Goal: the biaxial strain in the (001) plane where SrSnO3 (Imma)'s maximum zone-centre phonon frequency without LO shift comes to 770.80 cm⁻¹, within 3.00 cm⁻¹. Calculations are done with PBEsol in VASP. We can run the calculation at -4.5, -3, -1.5 and 0 % only.

Start at 0 %. The result is 728.72 cm⁻¹. Run one used an end setting and came out too low. That leaves settings on one side only. Next is −1.5 %, which gives 749.06 cm⁻¹.

A linear estimate from the last two runs gives about −3.1 %. The closest setting we can use is −3 %. The result is 770.50 cm⁻¹. The value lies within the tolerance, so we stop.